Using HSE06@PBE in GPAW, we will calculate the ionisation energy of 9 films that contain chlorine one by one until we find one at 4.257 eV, allowing a deviation of 0.100 eV. One detail to keep in mind is that the crystal structures were relaxed with PBEsol before these calculations were made.

Earlier calculations give the band gap of each candidate, listed in the table below.

| candidate | crystal structure | film | band gap (eV) |
|---|---|---|---|
| LiInAsCl(11-20) | R3m | 8.4 Å | 2.33 |
| NaClO3(001) | P2_1/m | 18.7 Å | 6.78 |
| Ca2SbCl(11-20) | P3m1 | 11.4 Å | 1.85 |
| PbClF(100) | P4/nmm | 10.2 Å | 4.55 |
| Na3Ag2Cl5(001) | – | 14 Å, Ag at the surface | 3.20 |
| K3S2Cl3O7(010) | – | 8 Å, S at the surface | 4.72 |
| BaSrCl4(101) | P4/mmm | 12.3 Å | 6.53 |
| Ag2BrCl(11-20) | R-3m | 5.9 Å | 2.10 |
| CsTlICl(110) | P4mm | 6.8 Å | 4.00 |

For films that contain chlorine, earlier results show a common pattern: when the band gap is larger, the ionisation energy is mostly higher as well. Let's use that to pick candidates.

First on the list is Ag2BrCl(11-20), which gives an ionisation energy of 6.503 eV. The value lies above the target. A crystal with a smaller band gap is therefore next: Ca2SbCl(11-20), whose band gap is 1.85 eV. It gives 4.276 eV. Here we have found the crystal we wanted, after two runs.